This section looks among 11 crystals of four elements for one whose refractive index lies within 0.040 of 2.600. Each candidate was calculated in turn with PBEsol in the unnamed code. Earlier calculations give the minimum direct gap for every candidate, as shown below.

```
candidate   structure  minimum direct gap (eV)
Al2Ga2InP5       Imm2                      1.3
GaAg2BS4          I-4                      1.7
LuScNb2O8       I-4m2                      3.6
ZnAlGaSe4         I-4                      1.9
RbKAl2Br8        Cmmm                      2.2
Cd2SiGeO6          R3                      2.2
ZrTiCo2As2      P-4m2                      1.4
Sc3AlIn2N6       P31m                      1.9
ScTaPb2O6      P2_1/c                      2.6
Si4GeSnN8          Pm                      2.9
Si2Ge3SnN8         Pm                      2.2
```

In earlier results for crystals of four elements, those with a larger minimum direct gap mostly had a lower refractive index. I relied on this when choosing the next candidate.

A first calculation for Si4GeSnN8 gave 2.185. As the result was below the target, the next candidate needed a smaller minimum direct gap. ScTaPb2O6, with 2.6 eV, gave 2.596. That places the crystal within the tolerance, and the search among the candidates ended there.